**A search among crystals of space group Imm2 for a given band gap**

Among 15 crystals of space group Imm2, one with a band gap of 0.964 eV, within 0.100 eV, is sought. Candidates are calculated one at a time with HSE06 in VASP. The crystal structures had been relaxed beforehand with r2SCAN.

Each candidate's mean atomic mass, known beforehand, is given below.

| candidate | mean atomic mass (u) |
|---|---|
| Ga2Te3 | 104 |
| AlIn4As5 | 86 |
| Y3AlInN5 | 48 |
| Zn3Te2Se | 88 |
| Na2LiLu3Rh3Sb3 | 104 |
| Mg2Zn2SiSnO8 | 32 |
| In4AgAu3O8 | 80 |
| Al5SbAs2P2 | 47 |
| HfTi2NbO8 | 41 |
| Si2Ge3Sn | 65 |
| BaSrTi2O6 | 42 |
| K2TaNbO6 | 45 |
| In3Sb2As | 110 |
| Al3Ga2As4P | 55 |
| Al2Se2S | 49 |

The choice is guided by earlier results for crystals of space group Imm2, in which the band gap is mostly smaller where the mean atomic mass is higher.

1. Starting with AlIn4As5, the result is 0.800 eV.
2. The result is too low, which points to a lower mean atomic mass. The next candidate is therefore In4AgAu3O8, with a mean atomic mass of 80 u, and it gives 1.028 eV.

The result meets the target of 0.964 eV within the tolerance, so this is the crystal sought.